Which of the crystals of space group I-42d that contain tellurium reaches a given mean nearest-neighbour distance

The question here is which of 8 crystals of space group I-42d that contain tellurium reaches a mean nearest-neighbour distance of 2.787 Å, within 0.006 Å. Candidates are calculated one after the other with PET-MAD-S 1.6+D3(BJ), using UPET.

Below, the candidates are listed with their mean atomic mass, which did not need to be calculated for the search.

```
candidate  mean atomic mass (u)
GaAgTe2                  108.20
GaCuTe2                   97.12
MgCdTe2                   97.98
AgInTe2                  119.47
LiGaTe2                   82.97
ZnCdTe2                  108.25
NaGaTe2                   86.98
AlAgTe2                   97.51
```

For crystals of space group I-42d that contain tellurium, the mean atomic mass and the mean nearest-neighbour distance have mostly risen together in earlier results. Those with a higher mean atomic mass tend to have a larger mean nearest-neighbour distance, and this guides the choice.

The search starts with NaGaTe2, whose mean nearest-neighbour distance turns out to be 2.731 Å. The last result is too low, so a crystal with a higher mean atomic mass is next: GaCuTe2, whose mean atomic mass is 97.12 u. It gives 2.575 Å. Against the rule of thumb, the result moved away from the target with GaCuTe2. The mean atomic mass does not account for everything, so the search goes on. To bring the result up, the search picks a crystal with a higher mean atomic mass: AgInTe2 (119.47 u). It gives 2.784 Å. This is the crystal that was looked for, found after three runs.